Among 16 films with (11-20) faces, one with an electron affinity of 4.17 eV, within 0.06 eV, is sought. Candidates are calculated one at a time with PBEsol in the unnamed code.

For each candidate the band gap is known from earlier calculations and appears in the following table.

```
candidate           crystal structure                    film  band gap (eV)
Si2Ge3Sn(11-20)                  P3m1         6.1 Å, H-capped           1.39
Mg3P2(11-20)                    P-3m1                  10.3 Å           0.82
Hg5Si2Ge3S5(11-20)                  –  9 Å, Si at the surface           0.51
Al4Sb3As(11-20)                   R3m                   8.5 Å           0.73
MgCdTe2(11-20)                   P3m1                   9.1 Å           2.07
Ga2AsN(11-20)                     R3m                   3.6 Å           2.04
Mg2ZnO3(11-20)                  P-3m1                   7.5 Å           1.23
ZnCdSe2(11-20)                    R3m                   8.3 Å           1.58
SiGe6C(11-20)                    P3m1                   3.8 Å           0.48
GaSb(11-20)                  wurtzite                   4.3 Å           1.25
GaInP2(11-20)                    P3m1                   6.0 Å           1.04
In4AsP3(11-20)                   P3m1                   8.4 Å           1.39
AlInCO(11-20)                    P3m1                   8.7 Å           0.15
Ga3In2As5(11-20)                  R3m                   6.2 Å           0.28
Ga2PN(11-20)                     P3m1                   7.0 Å           1.08
SiGeSn(11-20)                    P3m1         4.2 Å, H-capped           1.81
```

The choice is guided by earlier results for films with (11-20) faces, in which the electron affinity is mostly smaller where the band gap is larger.

First, Mg3P2(11-20) is calculated, giving 3.58 eV.

This result is too low, so a crystal with a smaller band gap is taken next: AlInCO(11-20), with a band gap of 0.15 eV. It gives 4.71 eV.

The last two results, joined by a straight line, point to a band gap of about 0.47 eV. Of the remaining crystals, SiGe6C(11-20), with 0.48 eV, is closest and gives 4.20 eV.

This is the crystal in question, and no further candidates need be examined.